### Selecting from crystals of space group I4/mmm by density

Among 9 crystals of space group I4/mmm, a crystal with a density of 15.52 g/cm³, within 0.50 g/cm³, was sought. Candidates were calculated one after another with PBE in VASP 6.6.1. The following table lists the known mean atomic mass of each candidate.

| candidate | mean atomic mass (u) |
|---|---|
| Si2Ge | 42.9 |
| La2Hf3O3 | 107.7 |
| Ti | 47.9 |
| Os2Si | 136.2 |
| LiTi3 | 37.6 |
| CaCu3C2 | 42.5 |
| Li2WN2 | 45.1 |
| CaOs3 | 152.7 |
| Na3B | 19.9 |

In selecting candidates, I relied on the trend found earlier for crystals of space group I4/mmm: those with a higher mean atomic mass mostly showed a higher density.

1. The calculation for Li2WN2, the first candidate, gave 9.09 g/cm³.
2. The result was too low. A candidate with a higher mean atomic mass was therefore chosen, La2Hf3O3 at 107.7 u, and it gave 8.13 g/cm³.
3. Against the rule of thumb, the result for La2Hf3O3 lay further from the target than before. The mean atomic mass therefore did not account for everything, and the search proceeded. To bring the value up, the search moved to a higher mean atomic mass: CaOs3, with 152.7 u, gave 15.63 g/cm³.

This was the crystal that had been sought, and the search ended there.